## Minimum direct gap of MgZnO2 (R3m) as a function of biaxial strain in the (0001) plane

For MgZnO2 (R3m), we look for the biaxial strain in the (0001) plane that brings the minimum direct gap to 3.167 eV, to within 0.004 eV, using G0W0@PBEsol calculations in VASP. The geometries come from an earlier relaxation with PBE. Runs can be done only at 0, +0.5, +1 and +1.5 %, and at no other settings.

We start at 0 %, which gives 3.249 eV. Run one used an extreme setting, and its value was too high. That leaves settings on one side only, and +1 % comes next, giving 3.197 eV. Using a straight line through the two latest runs, the estimate is about +1.58 %. The nearest setting available is +1.5 %. Result: 3.166 eV. That is within tolerance of the target, so the search stops here after three runs.